# Searching crystals that contain cobalt for a wanted density of states near the Fermi level

Which of 15 crystals that contain cobalt has a density of states near the Fermi level of 0.448 states/eV per atom, within 0.030 states/eV per atom? We calculate the density of states near the Fermi level for one candidate at a time with PBEsol in Quantum ESPRESSO. The structures used here come from a prior relaxation with PBE. For guidance, the table below gives the known mean atomic mass of every candidate.

```
candidate    structure  mean atomic mass (u)
CoPdSi2         P4/mmm                  55.4
Cd2Co3Ni3C2       P4mm                  60.2
YVCoCu            Amm2                  65.6
CoCu2SiTe4       I-42m                  90.6
CoAg             P-3m1                  83.4
CoNiCu            I4mm                  60.4
Al2CoCu         P4/mmm                  44.1
FeCo         CsCl type                  57.4
CoCu             P-3m1                  61.2
Hf2CoNi2Si4       Imm2                  71.7
AlCo         CsCl type                  43.0
Nb3CoAgMo3          R3                  91.7
Co2PdPt           Cmmm                 104.8
Al4Co             R-3m                  33.4
CoIr         NiAs type                 125.6
```

Looking at earlier results for crystals that contain cobalt, a higher mean atomic mass usually comes with a higher density of states near the Fermi level. The search makes use of this. We begin with FeCo, whose density of states near the Fermi level comes out as 0.635 states/eV per atom. Since the result is above the target, the next candidate should have a lower mean atomic mass. We pick AlCo (43.0 u), which gives 0.452 states/eV per atom. This crystal fits the target of 0.448 states/eV per atom, which ends the search.